To find the strain along [1-100] under uniaxial stress at which Al2InSb3 (P3m1) has a volume per atom of 30.93 Å³ within 0.01 Å³, runs at several settings are calculated with PET-OMAD-S in UPET 0.3.1. Calculations are available only at 0, +0.5, +1 and +1.5 %.

Starting at 0 %, the result is 30.84 Å³.

So far the value is too low. It is known that stretching a crystal usually gives it more volume, and this points to +0.5 % as the next setting. The calculation there gives 30.92 Å³.

The target is reached within the tolerance, and the search finishes here.